This search looked for a crystal among 13 films with (10-10) faces that contain selenium whose electron affinity came to 4.57 eV within 0.06 eV, calculating each candidate in turn with PBE in GPAW. The crystal structures had been relaxed beforehand with PBEsol.

Values of the band gap, taken from earlier calculations, were available for all candidates and are listed below.

| candidate | crystal structure | film | band gap (eV) |
|---|---|---|---|
| Cd4Se3S(10-10) | – | 15 Å, S at the surface | 1.135 |
| ScAl5SeC3S2(10-10) | – | 10 Å, Sc at the surface | 1.496 |
| Al5InSeC3S2(10-10) | – | 10 Å, In at the surface | 0.905 |
| CdSe(10-10) | – | 15 Å, Se at the surface | 1.067 |
| Al6SeC3S2(10-10) | – | 10 Å, Al at the surface | 1.569 |
| Cd4TeSe3(10-10) | – | 15 Å, Te at the surface | 0.653 |
| Al5GaSeC3S2(10-10) | – | 10 Å, Ga at the surface | 1.484 |
| Cd3TeSe2(10-10) | – | 11 Å, Te at the surface | 0.839 |
| Cd3Se2S(10-10) | – | 11 Å, S at the surface | 1.340 |
| Zn3Te2Se(10-10) | – | 11 Å, Se at the surface | 1.593 |
| Zn2TeSe(10-10) | – | 7 Å, Se at the surface | 1.967 |
| ZnSe(10-10) | wurtzite | 3.5 Å | 2.569 |
| Zn2CdSe3(10-10) | P6_3mc | 7.1 Å | 1.585 |

Among films with (10-10) faces that contain selenium, a larger band gap had mostly gone with a smaller electron affinity in earlier results, and the candidates were chosen accordingly. The first candidate was Zn2CdSe3(10-10), with an electron affinity of 3.98 eV. The value lay below the target. Cd4Se3S(10-10), with a smaller band gap of 1.135 eV, was calculated next and gave 4.64 eV. This was too high, so a crystal with a larger band gap came next: Cd3Se2S(10-10), with 1.340 eV. It gave 4.56 eV. With this result, the crystal that had been sought was found after three runs.